### Pressure needed for a given lattice parameter a of LiBr (rock salt)

Which pressure gives LiBr (rock salt) a lattice parameter a of 5.37 Å, within 0.01 Å? Runs with r2SCAN in VASP 6.6.1 are used to find it. Runs are available only at 0, 1.5, 3 and 6 GPa.

Starting at 0 GPa, the calculation gives 5.46 Å.

So far the result is too high. Because pressure usually shortens the lattice parameters, the search moved to 1.5 GPa. That run gave 5.38 Å. The target of 5.37 Å is reached within the tolerance. The search ends here after two runs.